## Searching crystals of space group R3m for a target effective electron mass

Among 12 crystals of space group R3m, we look for one whose effective electron mass equals 0.04 mₑ to within 0.01 mₑ. The effective electron mass is calculated with vdW-DF-cx in SIESTA 5.4.2, one candidate after another.

The following table summarises the band gap for all candidates, as obtained in earlier calculations.

```
candidate    band gap (eV)
ScInH2F2              0.67
ScInN2                1.30
ZnHgSeS               0.32
ScSbO3                2.80
Mg2Cd3Te4Se           0.71
AlCuAsCl              1.36
LiAlSe2               0.76
AlInAs2               0.49
Mg5Zn3Se7S            1.70
Be3HgTe2S2            0.99
YScIn2N4              1.07
MgBe3Te2S2            1.89
```

Earlier results for crystals of space group R3m show that those with a larger band gap mostly have a larger effective electron mass, and this guides our choice among the candidates.

Our first choice is LiAlSe2, for which we obtain 0.18 mₑ. This is too high, so a crystal with a smaller band gap is chosen next: ZnHgSeS, with a band gap of 0.32 eV. It gives 0.04 mₑ. With this result inside the tolerance, we have found the crystal we were looking for.